The question here is at which pressure the lattice parameter a of MgZn5Sb4 (P-42m) reaches 6.3262 Å, within 0.0100 Å, and we answer it with SevenNet-0 calculations in SevenNet. What we have to work with is a fixed set of settings, namely 0, 1.5, 3 and 4.5 GPa.

We start at 4.5 GPa, which gives 6.1445 Å. The value so far is too low, and since pressure usually shortens the lattice parameters, the next setting to try is 3 GPa, which gives 6.2575 Å.

Following a straight line through the last two results lands us near 2.1 GPa. Running at the closest setting, 1.5 GPa, we get 6.3317 Å. So we have hit the target of 6.3262 Å within the tolerance, and it took three runs in total.